Which of the 9 crystals of space group P-3m1 has a density of 6.33 g/cm³, give or take 0.20 g/cm³? I checked one candidate at a time with SCAN calculations in VASP 6.6.1.

Here are the known values of the mean atomic mass for all the candidates.

```json
[
  {"candidate": "Sr2CaSe3", "mean atomic mass (u)": 75},
  {"candidate": "SrSi2Pb2", "mean atomic mass (u)": 112},
  {"candidate": "NbMoN2", "mean atomic mass (u)": 54},
  {"candidate": "Sr2CaTe3", "mean atomic mass (u)": 100},
  {"candidate": "CsVMo2O8", "mean atomic mass (u)": 42},
  {"candidate": "Sr2CaO3", "mean atomic mass (u)": 44},
  {"candidate": "CsAu3Se2", "mean atomic mass (u)": 147},
  {"candidate": "CsAu3S2", "mean atomic mass (u)": 131},
  {"candidate": "Sr2CaS3", "mean atomic mass (u)": 52}
]
```

Among crystals of space group P-3m1, a higher mean atomic mass has mostly gone with a higher density in earlier results. That steered which candidate I picked next.

Starting with CsVMo2O8, I got a density of 3.75 g/cm³. That is too low, so the next candidate needed a higher mean atomic mass: Sr2CaTe3, with 100 u. It gave 4.61 g/cm³. Too low, so I picked CsAu3S2, whose mean atomic mass of 131 u is higher. Its result was 7.44 g/cm³. The last two results, joined by a straight line, point to a mean atomic mass of about 119 u. Among those left, SrSi2Pb2 is closest with 112 u. Its result was 6.39 g/cm³. This one fits, and the search ended after four runs.